# Setting the strain along [110] under uniaxial stress to obtain a target volume per atom for Si (diamond)

Using SIESTA and PBE, we look for the strain along [110] under uniaxial stress at which the calculated volume per atom of Si (diamond) equals 20.79 Å³, allowing a deviation of 0.01 Å³. You are limited to the settings -0.8, 0, +0.8 and +1.6 %, and no runs can be made at values in between.

We begin with a run at -0.8 %, which gives 20.69 Å³. Our current result is too low, and we know that stretching a crystal usually gives it more volume. This tells us which side of the range to search, and the next run, with 0 %, gives 20.79 Å³. This meets the target of 20.79 Å³ within the tolerance, and the search is complete.